Crystals that contain indium: search by isotopically pure lattice thermal conductivity at 300 K

Which of the 9 crystals that contain indium has an isotopically pure lattice thermal conductivity at 300 K of 9 W/(m K), to within 1 W/(m K)? Calculations with PET-OMat-S in UPET answer this, taking one candidate at a time. Earlier calculations give the following values of Debye temperature for the candidates.

```
candidate,structure,elastic Debye temperature (K)
AlGa2In2Sb5,I-4m2,216.9
Al3GaIn2P6,P3m1,397.1
ScInN2,I-42d,402.2
GaIn2Bi3,I-4m2,147.3
InAlN2,P3m1,521.4
AlIn3P4,P-43m,326.5
GaIn2As3,I-4m2,251.2
GaIn4As2P3,Imm2,280.2
In2Se2S,Imm2,172.6
```

The choice is guided by earlier results for crystals that contain indium, in which a higher Debye temperature was mostly accompanied by a higher isotopically pure lattice thermal conductivity at 300 K.

Calculation begins with In2Se2S, which gives 2 W/(m K). The value is below the target, which calls for a higher Debye temperature. AlGa2In2Sb5, at 216.9 K, gives 10 W/(m K). This crystal is the one sought, and the search ends after two runs.